**Which biaxial strain in the (11-20) plane brings the Fermi velocity of ZnCoTe2 (P3m1) to a set value**

For ZnCoTe2 (P3m1), the Fermi velocity is to be brought to 3.123 ×10⁵ m/s, within 0.010 ×10⁵ m/s, by choosing the biaxial strain in the (11-20) plane. Calculations with PBE in VASP 6.6.1 at different settings settle the question. Calculations are available only at -1.5, -0.75, 0, +0.75 and +1.5 %, so the answer has to be chosen from among these settings.

The first run, at 0 %, gives 3.029 ×10⁵ m/s.

This is too low, and with a single run it is not clear which way to go, so a second run is made at −0.75 %. It gives 3.118 ×10⁵ m/s. Since this lies within the tolerance of the target value, we stop here, having made two runs in total.